Our target is a work function of 2.808 eV, within 0.090 eV, among 15 films that contain nitrogen. Candidates are calculated one at a time with PBE in VASP 6.6.1.

We start from the mean nearest-neighbour distance values of the candidates, which earlier calculations have already provided.

```
candidate         crystal structure                    film  mean nearest-neighbour distance (Å)
Hf3TiCN3(110)                  P4mm                   4.5 Å                               2.1554
InBPN(11-20)                    R3m                   5.1 Å                               1.7534
HfTiVN3(010)                   Imm2                   6.5 Å                               2.0729
ZrInCN(110)                  P4/mmm                   9.3 Å                               2.2148
V3CN2(10-10)                  P-3m1                  10.1 Å                               1.9376
Ti2Mo3N5(11-20)                   –  7 Å, Ti at the surface                               2.0952
Hf5CN4(001)                    I4/m                   9.1 Å                               2.1819
Zr2TiN3(10-10)                P-3m1                   5.5 Å                               2.0423
TiWN(11-20)                    P3m1                   6.0 Å                               2.0163
VN(11-20)                   WC type                   6.9 Å                               1.9861
TaWN2(11-20)                  P-6m2                   5.8 Å                               2.0989
AlGa2N3(10-10)                P-3m1                   7.7 Å                               1.9512
MoN(101)                     I4/mmm                   5.5 Å                               1.9204
TaNb3V2N6(10-10)              P-62m                   8.7 Å                               2.0754
Zr3N2(0001)                    R-3c                   7.9 Å                               2.1557
```

For films that contain nitrogen, earlier results indicate that the work function is mostly smaller where the mean nearest-neighbour distance is larger. We rely on this when choosing candidates.

The search starts with VN(11-20), which gives 4.094 eV. The result exceeds the target, which points to a larger mean nearest-neighbour distance. We therefore take Hf5CN4(001) (2.1819 Å) and obtain 2.348 eV. A linear estimate from the two latest results points to a mean nearest-neighbour distance around 2.1303 Å, and Hf3TiCN3(110) (2.1554 Å) is the nearest candidate still left. It gives 2.761 eV. The result falls within the tolerance, so this is the crystal the search was after.